The question is which of 14 crystals that contain aluminium has a band gap of 5.335 eV, within 0.060 eV. I calculate the band gap with PBEsol+D3(BJ) in GPAW, one candidate at a time. Structural relaxation was done separately, with r2SCAN, before the calculations reported here.

Known values of the mean atomic mass for all candidates:

\begin{tabular}{lrr}
\hline
candidate & structure & mean atomic mass (u) \\
\hline
MgAl2O4 & spinel & 20 \\
AlAgS2 & P-4m2 & 50 \\
Al3GaSb2As2 & Pm & 68 \\
Al6AsP5 & Cm & 33 \\
Al2InP3 & P3m1 & 44 \\
AlGaBi2 & I-42d & 129 \\
Al2InAsP2 & Imm2 & 51 \\
Al6SbAsP4 & C222 & 40 \\
AlIn3Sb2P2 & C2 & 85 \\
Al4GaP5 & Imm2 & 33 \\
Al3As2P & I-4m2 & 44 \\
Al2InSbP2 & Imm2 & 59 \\
Al2Ga2InP5 & Cm & 46 \\
Al5P4N & Imm2 & 27 \\
\hline
\end{tabular}

Earlier results for crystals that contain aluminium show that those with a higher mean atomic mass mostly have a smaller band gap. This relation guides the choice among the candidates.

First run: AlIn3Sb2P2, giving 0.000 eV.

Since the result is below the target, I picked a crystal with a lower mean atomic mass: MgAl2O4, at 20 u. It gives 5.311 eV.

That matches the target of 5.335 eV, and the search ends after two runs.